Runs with PET-OMat-S in UPET are used to pin down the share of Sc replaced by Al at which the lattice parameter b of Sc3InN4 (C2/m) equals 3.08 Å, to within 0.01 Å. We can run at 0, 33.3, 66.7 and 100 % and at no other settings.

The first run, at 100 %, gives 2.99 Å. As the opening run used the end-most setting and the result was too low, the search can only go one way from here. 33.3 % gave 3.16 Å. The last two runs, joined by a straight line, point to roughly 65 %. Running at 66.7 %, the nearest available, gives 3.08 Å. That is within the tolerance of the target, so the search stops here after three runs.